**Finding the biaxial strain in the (001) plane that gives SnSiO4 (Cmmm) a target band gap**

The target is a band gap of 1.910 eV for SnSiO4 (Cmmm), with a tolerance of 0.020 eV, and the setting to be varied is the biaxial strain in the (001) plane. The calculations are done with LDA in Elk. The crystal structures were not relaxed with the method used for the properties but, in a preceding step, with PBEsol. The calculations are possible at the settings -0.75, 0, +0.75 and +1.5 % and at no others.

As a starting point, a run at 0 % yields 2.039 eV. Because the result is too high and a single run cannot reveal the direction to take, a further calculation follows at −0.75 %. It gives 2.165 eV. By a linear estimate from the two most recent runs, the target lies at about +0.77 %. The calculation at the nearest available setting, +0.75 %, gives 1.919 eV. This is within the tolerance, and the search ends here after three runs.